The task is to find, among 11 crystals of the WC type, a crystal whose lattice parameter c is 4.1398 Å to within 0.0500 Å. I run PBE+rVV10L calculations in VASP for one candidate after another.

The table below gives the mean atomic mass of each candidate, which is known in advance.

```
candidate	mean atomic mass (u)
MoP	63
InCu	89
MoN	55
NbP	62
InAg	111
VC	31
NbN	53
MoC	54
NbC	52
TaP	106
InAu	156
```

Within crystals of the WC type, the earlier data show that a higher mean atomic mass usually means a larger lattice parameter c. This guides which crystal I look at next.

First I calculate NbC, which gives 2.8708 Å.

The value falls short of the target, so I move to InAg, whose mean atomic mass of 111 u is higher. The calculation gives 4.6598 Å.

The linear estimate from the last two results is a mean atomic mass of about 94 u. Among the remaining crystals, InCu with 89 u is nearest, and its result is 4.1649 Å.

With 4.1649 Å, InCu meets the target of 4.1398 Å, and the search ends after three runs.